Biaxial strain in the (100) plane needed for a given volume per atom of Pt4SiGe3 (Pm)

The question is at which biaxial strain in the (100) plane the volume per atom of Pt4SiGe3 (Pm) reaches 16.24 Å³, within 0.03 Å³. Calculations with MACE-MPA-0 in MACE answer it. Runs are available only at -2, -1, 0, +1 and +2 %.

The first setting is +2 %. It gives 16.68 Å³.

The last result was too high. The next setting was chosen on the side indicated by a known effect. That effect is that stretching a crystal usually gives it more volume. With +1 %, the value is 16.51 Å³.

A straight line through the last two runs reaches the target at about -0.6 %. The nearest available setting is -1 %. It gives 16.23 Å³.

The search finished after three runs. The last result is within the tolerance.